Target for TaNb5N6 (P-6m2): a mean nearest-neighbour distance of 2.2366 Å, within 0.0020 Å. I vary the biaxial strain in the (0001) plane and calculate each setting with PBE in SIESTA 5.4.2. The settings available to me are -1.2, 0, +1.2 and +2.4 %, and no others.

First run at 0 %: 2.2143 Å. The last result is too low, and stretching a crystal usually moves its atoms apart. I therefore chose +2.4 % as the next setting. Result: 2.2361 Å. The result matches the target of 2.2366 Å closely enough, so I end the search.